You wanted to know what strain along [010] under uniaxial stress brings the uniaxial stress of Sr2CaTi3O9 (Cmmm) to -2.88 GPa, give or take 0.60 GPa. I ran LDA calculations in GPAW to find out. Bear in mind that the only settings available for runs are -2, -1, +1 and +2 %.

At -2 %, the starting point, the result was -6.07 GPa.

So far the value had come out too low. As more stretching needs more tensile stress, the sensible next step was -1 %, and that run gave -2.98 GPa.

That falls within the tolerance, so no further runs were needed.